Among 13 films with (111) faces, I looked for one with an electron affinity of 4.38 eV within 0.20 eV, calculating the electron affinity with PBEsol in VASP 6.6.1 for one candidate at a time.

Table 1 lists the band gap of each candidate, taken from earlier calculations.

```
candidate      crystal structure                             film  band gap (eV)
Rb2PdCl6(111)              Fm-3m                           11.4 Å            1.4
Li2O(111)           antifluorite                           13.2 Å            3.0
Cs2TeI6(111)               Fm-3m                            6.7 Å            1.7
Li2Se(111)          antifluorite                           17.2 Å            3.0
Li2Te(111)          antifluorite                            3.7 Å            3.1
Cs2TeCl6(111)              Fm-3m                            6.0 Å            2.7
KNa3O2(111)                    –           13 Å, K at the surface            0.5
Mg2Si(111)          antifluorite                            7.3 Å            0.7
Cu2O(111)                  Pn-3m                           12.2 Å            0.5
Na4Li2S3(111)                  –          11 Å, Li at the surface            2.7
Si3F(111)                      –  9 Å, H-capped, F at the surface            0.8
Sn(111)                  diamond                  7.6 Å, H-capped            0.3
CaF2(111)               fluorite                            6.3 Å            6.7
```

Among films with (111) faces, a larger band gap has in earlier calculations mostly gone together with a smaller electron affinity, and I relied on this to choose the next candidate. The first candidate was Li2O(111), for which I obtained an electron affinity of 0.92 eV. Since the result is below the target, the next candidate was Sn(111), with a smaller band gap of 0.3 eV. This gave 4.38 eV. The crystal thus meets the criterion, and the search was complete after two runs.